The task is to find the pressure at which CuAg5As2S8 (C2) has a change in volume per atom of −0.743 %, to within 0.100 %. The calculations use PBEsol in Quantum ESPRESSO. For this question, results exist at 0.5, 1, 1.5 and 2 GPa only.

A first calculation at 1.5 GPa yields −2.087 %.

Too low so far. A second point is needed to see the direction, and the run at 1 GPa gives −1.391 %.

The last two results, joined by a straight line, reach the target at about 0.53 GPa. Taking the nearest available setting, 0.5 GPa, gives −0.711 %.

Since this lies within the tolerance, the search is finished.